With RPBE+D3 in VASP 6.6.1, 8 crystals with the zinc-blende structure are calculated one at a time until a mean nearest-neighbour distance within 0.020 Å of 2.871 Å is found. Already available for all candidates is the mean atomic mass, tabulated below.

```
candidate  mean atomic mass (u)
GaAs                      72.32
InSb                     118.29
AlAs                      50.95
GaN                       41.87
GaBi                     139.35
GaSb                      95.74
GaP                       50.35
ZnSe                      72.18
```

For crystals with the zinc-blende structure, previous results show that the mean nearest-neighbour distance is mostly larger where the mean atomic mass is higher. The next candidate is chosen with this in mind. Candidate 1: GaP. Result: 2.374 Å. Below target. Next: InSb, higher mean atomic mass (118.29 u). Result: 2.861 Å. This crystal meets the target of 2.871 Å, which concludes the search after two runs.